We search among 11 crystals of space group P6_3/mmc for one whose maximum zone-centre phonon frequency without LO shift equals 339.31 cm⁻¹ to within 10.00 cm⁻¹. Each candidate is calculated in turn, using PBEsol in SIESTA.

The bulk modulus of every candidate is already known from earlier calculations, as the following table shows.

| candidate | bulk modulus (GPa) |
|---|---|
| ZnWN2 | 308.95 |
| Si | 91.30 |
| LuAuO2 | 131.98 |
| CdWN2 | 212.93 |
| ScN | 170.34 |
| Hf2SN2 | 184.14 |
| Al | 80.93 |
| LaZnSi | 87.44 |
| WAs2 | 115.07 |
| Au | 172.40 |
| GaBiO3 | 151.06 |

Among crystals of space group P6_3/mmc, a higher bulk modulus has mostly gone together with a higher maximum zone-centre phonon frequency without LO shift in earlier results, and the search uses this to decide which candidate to try.

The first candidate is GaBiO3, and its maximum zone-centre phonon frequency without LO shift comes out as 687.16 cm⁻¹.

That result is too high, so a crystal with a lower bulk modulus comes next: Al, whose bulk modulus is 80.93 GPa. It gives 327.28 cm⁻¹.

The linear estimate based on the two most recent results is a bulk modulus of about 83.27 GPa. LaZnSi comes closest among the remaining crystals, at 87.44 GPa, and gives 340.35 cm⁻¹.

Because this result meets the target of 339.31 cm⁻¹ within the tolerance, this crystal is the one the search was after.